I want to find the thickness of a film with (11-20) faces at which Ga2SbAs (R3m) has an ionisation energy of 4.91 eV, to within 0.02 eV. The runs use r2SCAN in the unnamed plane-wave code. These calculations start from structures relaxed earlier with PBE. The setup allows runs at 4.2, 6.4, 8.5 and 10.6 Å, with no settings in between or beyond these.

Starting at 8.5 Å, the calculation gives 4.96 eV. The result lies above the target, and the direction is not yet known. A run at 4.2 Å gives 5.26 eV.

The direction was wrong. On the other side, at 10.6 Å, the value is 4.90 eV. With this result inside the tolerance, the search is complete after three runs.